The aim is the isotropic strain giving Rh (fcc) a volume per atom of 14.09 Å³, within 0.08 Å³, found by PBE calculations in the unnamed plane-wave code. The runs are restricted to -3, -2.5, -2, -1.5, -1, -0.5, 0, +0.5, +1, +1.5, +2, +2.5 and +3 %.

Initially, at -2.5 %, the value is 13.04 Å³. The value so far is too low. Since a stretched lattice has more volume per atom, the next run uses +0.5 %, which gives 14.28 Å³. A linear estimate places the target at about +0.04 %. The run at the nearest setting, 0 %, yields 14.07 Å³. The result matches the target of 14.09 Å³ within the tolerance, so the search ends after three runs.